The in-plane stress of Al4AsP3 (I-42m) as a function of biaxial strain in the (001) plane: work so far

For Al4AsP3 (I-42m), the task is to tune the biaxial strain in the (001) plane until the in-plane stress is 0.4 GPa, within 0.1 GPa. Each setting is calculated with GFN1-xTB in tblite. The available settings are -1, -0.5, +0.5 and +1 %, and any answer must come from this list.

Our first calculation was done at −0.5 %. It gives −0.5 GPa. Our current value was too low. Physics helps here: more stretching needs more tensile stress. That fixes the side of the next setting, +1 %, and the run there gave 0.9 GPa. A linear estimate from the two most recent runs gives about +0.46 %. The nearest available setting is +0.5 %, which yields 0.5 GPa. That result falls inside the tolerance, and the search ends after three runs.